Determination of the pressure that gives ZnS (zinc blende) a specified longitudinal speed of sound

This memo describes a search for the pressure at which ZnS (zinc blende) has a longitudinal speed of sound of 5.805 km/s, with a tolerance of 0.020 km/s. The calculations use PBEsol in VASP 6.6.1. Only the following settings can be evaluated: 0, 2.5, 5, 7.5 and 10 GPa.

An initial run is made at 0 GPa and gives 5.466 km/s.

With the first run at the limit of the range giving too low a value, the remaining settings all lie on one side of it. Of these, 2.5 GPa is taken next. The result is 5.619 km/s.

Drawing a straight line through the two most recent results gives an estimate of about 5.5 GPa. At 5 GPa, the nearest setting available, the value is 5.722 km/s.

A linear estimate from the last two runs places the target near 7.0 GPa. The run is therefore made at 7.5 GPa, the closest available setting, and gives 5.817 km/s.

This satisfies the tolerance, and the search is concluded.